This search looks for the pressure at which the lattice parameter a of Ca2VN3 (C2/c) equals 5.4894 Å within 0.0070 Å. Each run is a PBEsol calculation in the unnamed code. The available settings are 0, 2, 4 and 6 GPa. I cannot run the calculation at any other value.

Starting at 0 GPa, I get 5.5422 Å. So far the result has been too high. Pressure usually shortens the lattice parameters, which is why I chose 4 GPa for the next run. The result was 5.4501 Å. A straight line through the last two runs reaches the target at about 2.3 GPa. The nearest available setting is 2 GPa, which gives 5.4938 Å. This result is close enough to the target of 5.4894 Å, and I end the search after three runs.